Which of 11 crystals of three elements had an effective electron mass of 0.490 mₑ, within 0.010 mₑ? To find out, we calculated the effective electron mass of one candidate at a time, using r2SCAN+D3(BJ) in GPAW 26.7.0. Before starting, we collected the minimum direct gap of every candidate from earlier calculations, as shown in the following table.

\begin{tabular}{lr}
\hline
candidate & minimum direct gap (eV) \\
\hline
Cs2SnF6 (Fm-3m) & 6.904 \\
BiSCl (Pnma) & 2.238 \\
ZnSn2O3 (Cmm2) & 1.555 \\
Sb4Se3S3 (Pm) & 1.196 \\
MoSeS (P6\_3mc) & 1.617 \\
Ga2SeS (P6\_3mc) & 1.784 \\
MgHfO3 (P4mm) & 2.985 \\
Ga7InSe8 (P3m1) & 1.284 \\
Ga3InS4 (P3m1) & 1.831 \\
ZrHfS4 (P3m1) & 1.857 \\
ZrPtS4 (P2/m) & 1.126 \\
\hline
\end{tabular}

We used a trend seen in earlier results for crystals of three elements: those with a larger minimum direct gap mostly had a larger effective electron mass. This guided which candidate we picked. The first candidate was Sb4Se3S3, and its effective electron mass came out as 0.390 mₑ. We were below the target. Following the rule of thumb, we tried ZrHfS4, whose minimum direct gap of 1.857 eV is larger. The result was 0.724 mₑ. A straight line through the last two results put the target at a minimum direct gap of about 1.394 eV. Of the candidates left, Ga7InSe8 came nearest (1.284 eV), and it gave 0.142 mₑ. We drew a straight line through the last two results. It reached the target at a minimum direct gap of about 1.627 eV, so we took MoSeS, the closest remaining candidate at 1.617 eV. It gave 0.601 mₑ. The result was above the target. We therefore picked ZnSn2O3, with a smaller minimum direct gap of 1.555 eV, and got 0.488 mₑ. This was the crystal we had been looking for, so the search stopped here.